# Screening crystals of space group Fm-3m for a target density of states near the Fermi level

The aim of this search is to find which of 9 crystals of space group Fm-3m has a density of states near the Fermi level of 1.164 states/eV per atom, within 0.020 states/eV per atom. The density of states near the Fermi level is calculated for one candidate at a time with HSE06 in the unnamed code.

For each candidate, the mean nearest-neighbour distance has been determined in earlier calculations. These values are as follows.

```
candidate,mean nearest-neighbour distance (Å)
In2Ni6C,2.0538
TaNb3,2.8532
Cu7Pd,2.5995
VMo3,2.6768
Fe7Cu,2.6217
Pt7Sn,2.8083
NbMo3,2.7417
TaMo3,2.7461
Nb3Mo,2.8082
```

For crystals of space group Fm-3m, a larger mean nearest-neighbour distance has mostly been accompanied by a higher density of states near the Fermi level in earlier results. This relation is used to direct the search.

The search started from In2Ni6C, for which the calculated density of states near the Fermi level is 0.451 states/eV per atom.

As the value is too low, the search moved to a larger mean nearest-neighbour distance, taking Cu7Pd (2.5995 Å). The outcome was 0.184 states/eV per atom.

The outcome for Cu7Pd departs from the rule of thumb, as it moved away from the target. This shows that mean nearest-neighbour distance alone does not decide the matter. The search goes on. As the value is too low, the search moved to a larger mean nearest-neighbour distance, taking TaNb3 (2.8532 Å). The outcome was 1.159 states/eV per atom.

The result matches the target of 1.164 states/eV per atom, so this is the crystal that was looked for.